The aim is to find the biaxial strain in the (0001) plane at which the mean nearest-neighbour distance of CdHgSeS (R3m) equals 2.545 Å to within 0.001 Å. Calculations were performed with Stillinger-Weber in LAMMPS. Within this data set, the setting takes the values -3, -2, -1 and 0 % only.

The search starts at -2 %, with a result of 2.538 Å.
Because stretching a crystal usually moves its atoms apart and the present value is too low, setting -1 % was taken next. It gave 2.545 Å.
This meets the target within the tolerance, so the search terminates.